# Tuning the effective electron mass of Zr3N2O3 (Cmcm) by biaxial strain in the (001) plane

At which biaxial strain in the (001) plane does the effective electron mass of Zr3N2O3 (Cmcm) come to 0.936 mₑ, within 0.009 mₑ? I settle this with PBE calculations in VASP 6.6.1. The set of settings I can compute is fixed to -1.2, 0, +1.2 and +2.4 %, and no other setting can be checked.

At -1.2 %, the first calculation yields 0.826 mₑ. Because the starting setting was already at the edge of the range and its result was too low, the search can only move in one direction. I take 0 % and obtain 0.881 mₑ. Drawing a straight line through the last two runs puts the target at roughly +1.2 %. I take +1.2 %, the nearest available, and get 0.942 mₑ. This is close enough to 0.936 mₑ, so no further run is needed.